# Finding the biaxial strain in the (001) plane that gives Cu2HgSnSe4 (I-42m) a chosen mean nearest-neighbour distance

The question now is at which biaxial strain in the (001) plane the mean nearest-neighbour distance of Cu2HgSnSe4 (I-42m) reaches 2.4967 Å, to within 0.0010 Å. I answer it with PET-OMat-S calculations in UPET. I can only run the calculation at -2, -1, 0, +1 and +2 %, so I will restrict the search to these settings.

To start, I take +2 % and get 2.5103 Å. I have a value that is too high. Because stretching a crystal usually moves its atoms apart, the next setting to try is 0 %, and it yields 2.4972 Å. This is near enough to 2.4967 Å, and the search is finished.